This section searches 12 crystals with the rock-salt structure for a crystal with a Fermi velocity of 5.65 ×10⁵ m/s, to within 0.20 ×10⁵ m/s. Each candidate in turn is calculated in CP2K 2026.2 with LDA.

Each candidate has a mean nearest-neighbour distance known from earlier calculations. These values appear in the following table.

| candidate | mean nearest-neighbour distance (Å) |
|---|---|
| MnSe | 2.5998 |
| CdSe | 2.7963 |
| ZrC | 2.3171 |
| InTe | 3.0603 |
| NiSb | 2.5772 |
| LaTe | 3.1835 |
| YS | 2.7007 |
| YTe | 3.0142 |
| GeSn | 2.8286 |
| InSe | 2.8814 |
| VSe | 2.5709 |
| InS | 2.7694 |

Within crystals with the rock-salt structure, earlier results show the Fermi velocity mostly rising as the mean nearest-neighbour distance does, so that a larger mean nearest-neighbour distance points to a higher Fermi velocity. This guides the selection.

The search starts with InSe. Its Fermi velocity is 9.18 ×10⁵ m/s.

With the last value too high, MnSe is taken next, as its mean nearest-neighbour distance (2.5998 Å) is smaller. The calculation yields 5.88 ×10⁵ m/s.

According to a straight line through the two most recent results, the target corresponds to a mean nearest-neighbour distance of about 2.5802 Å. Of the crystals not yet calculated, NiSb, with 2.5772 Å, lies nearest, and it gives 8.93 ×10⁵ m/s.

Against expectation, the calculation for NiSb leads away from the target. Since the mean nearest-neighbour distance does not account for everything, more candidates have to be tried. Being too high, the value points to a smaller mean nearest-neighbour distance. Accordingly, ZrC (2.3171 Å) is calculated next, giving 5.63 ×10⁵ m/s.

Here the target of 5.65 ×10⁵ m/s is met, and the crystal in question has been found after four runs.